Screening crystals of three elements for a chosen maximum zone-centre phonon frequency without LO shift

Among 10 crystals of three elements, we are looking for one with a maximum zone-centre phonon frequency without LO shift of 290.12 cm⁻¹, within 20.00 cm⁻¹. We compute the maximum zone-centre phonon frequency without LO shift for one crystal after another, using PET-OMAD-S in UPET.

For every candidate we already know the mean atomic mass, listed below.

| candidate | structure | mean atomic mass (u) |
|---|---|---|
| LuGaSn | Imma | 121.13 |
| Ba2PCl | R-3m | 85.27 |
| LiIn2Ru | Heusler | 84.41 |
| LiBe2Ge2 | P4/nmm | 34.04 |
| KCd4P3 | R-3m | 72.71 |
| MgCd2Se3 | I-4m2 | 81.01 |
| AlAg6Sb | Pmm2 | 99.50 |
| Ti2NbN2 | R3m | 43.33 |
| In2Si2O7 | C2/m | 36.16 |
| HgCdSe2 | R3m | 117.74 |

Among crystals of three elements, earlier results show that a higher mean atomic mass mostly comes with a lower maximum zone-centre phonon frequency without LO shift. This guides which candidate we try next.

1. We start with Ba2PCl, and its maximum zone-centre phonon frequency without LO shift comes out as 217.67 cm⁻¹.
2. With the value below the target, MgCd2Se3 is tried next for its lower mean atomic mass of 81.01 u. The result is 282.28 cm⁻¹.

So this crystal is the one we wanted, and we are done.